## Search among crystals of space group P2_1/m for a specified band gap

Among 16 crystals of space group P2_1/m, one is sought whose band gap equals 3.37 eV to within 0.10 eV. Calculations with rev-vdW-DF2 in Quantum ESPRESSO 7.5 are made for a single candidate at a time.

The volume per atom of each candidate is known from earlier calculations and is listed below.

| candidate | volume per atom (Å³) |
|---|---|
| MoTe2 | 25.716 |
| TiMoTeSe3 | 22.251 |
| AgCSN | 18.529 |
| Sn3S2 | 26.638 |
| Sn2SeS3 | 24.020 |
| Pb3SO6 | 16.665 |
| H6C6Br3N | 13.803 |
| Pb3SeO6 | 17.444 |
| Ge4Te2SeS | 24.618 |
| TlGeF3 | 19.728 |
| Pb3TeO6 | 18.393 |
| BiSbTe3 | 33.880 |
| Sn2TeSe | 29.770 |
| HfS2 | 19.779 |
| BaCSNCl | 23.061 |
| Mo2Te3Se | 24.482 |

Previous results show a tendency, within crystals of space group P2_1/m, for a larger volume per atom to go with a smaller band gap. This informs the order in which candidates are examined.

1. The search starts with Pb3SeO6, which gives 2.14 eV.
2. With the value below the target, a candidate with a smaller volume per atom is needed, and H6C6Br3N (13.803 Å³) gives 3.40 eV.

The result is within tolerance of the target, which identifies this as the crystal sought.